## Search for the biaxial strain in the (001) plane that gives Ga2AsP (P-4m2) a target mean nearest-neighbour distance

At which biaxial strain in the (001) plane does Ga2AsP (P-4m2) have a mean nearest-neighbour distance of 2.4721 Å? A deviation of up to 0.0010 Å is accepted. The search uses GFN1-xTB calculations run in tblite 0.8.0. No runs can be made at settings other than -1.6, -0.8, 0, +0.8 and +1.6 %.

A first run at 0 % gives 2.4586 Å. The current value is too low. It is known that stretching a crystal usually moves its atoms apart. The next setting is chosen on that basis. The run uses +0.8 %. It gives 2.4655 Å. A linear estimate from the last two runs gives about +1.57 %. The closest setting available is +1.6 %. The run there gives 2.4724 Å. This matches the target of 2.4721 Å closely enough. The search ends.